At what strain along [0001] under uniaxial stress does the volume per atom of ScInN2 (R-3m) reach 11.78 Å³, to within 0.01 Å³? We answer this with calculations using PBEsol in VASP. Runs are available only at -4.5, -3, -1.5 and 0 %, and no intermediate settings may be used.

At 0 %, the starting point, the result is 11.88 Å³. At this stage the value is too high. It is known that stretching a crystal usually gives it more volume, and so the setting -3 % should bring the value closer to the target. The run gives 11.68 Å³. Drawing a straight line through the last two results, we expect the target near -1.5 %. We therefore run at -1.5 %, the closest setting available, and obtain 11.78 Å³. This falls within the tolerance, and with it the search ends after three runs in all.